At which biaxial strain in the (001) plane would the density of AlGa2InO6 (Cm) come to 5.306 g/cm³, within 0.010 g/cm³? This was determined by PBE calculations in VASP 6.6.1. Only the settings -1.6, -0.8, 0, +0.8 and +1.6 % were available for the runs.

At -0.8 %, the first run gave 5.473 g/cm³.

Because stretching a crystal usually lowers its density, a result that was too high indicated which side to search next. The workflow ran +0.8 % and obtained 5.365 g/cm³.

A straight line through the last two runs reached the target at about +1.67 %. The nearest setting available was +1.6 %, which gave 5.309 g/cm³.

With the result within the tolerance around the target of 5.306 g/cm³, the search was complete after three runs.

The complete set of runs, in the order they were submitted, is given in the table that follows.

```
strain (%)  density (g/cm³)
-0.8                  5.473
0.8                   5.365
1.6                   5.309
```